The aim is to find, among 9 crystals of space group Pm-3m that contain oxygen, a crystal whose elastic constant C11 equals 48.42 GPa to within 5.00 GPa. Candidates are evaluated successively by MACE-MPA-0 calculations with MACE. Earlier calculations provide the mean nearest-neighbour distance for every candidate, as summarised in the following table.

```
candidate  mean nearest-neighbour distance (Å)
SbO                                      2.338
Ba3SnO                                   2.974
Ba3ZnO                                   2.980
Ca3CO                                    2.483
NbO                                      2.124
Ba3GeO                                   2.922
Ca3SiO                                   2.581
Ba4Se3O                                  3.243
Eu3CoO4                                  2.463
```

Earlier results for crystals of space group Pm-3m that contain oxygen show that those with a larger mean nearest-neighbour distance mostly have a lower elastic constant C11. This tendency guides the choice of candidates.

The first candidate is Eu3CoO4, with a calculated elastic constant C11 of 204.52 GPa. This result is too high, so a crystal with a larger mean nearest-neighbour distance is chosen next: Ba3GeO, with a mean nearest-neighbour distance of 2.922 Å. It gives 78.58 GPa. A linear estimate places the target at a mean nearest-neighbour distance of about 3.032 Å. Among the candidates still available, Ba3ZnO (2.980 Å) lies nearest and returns 45.74 GPa. This identifies the crystal sought, and no further candidates need to be examined.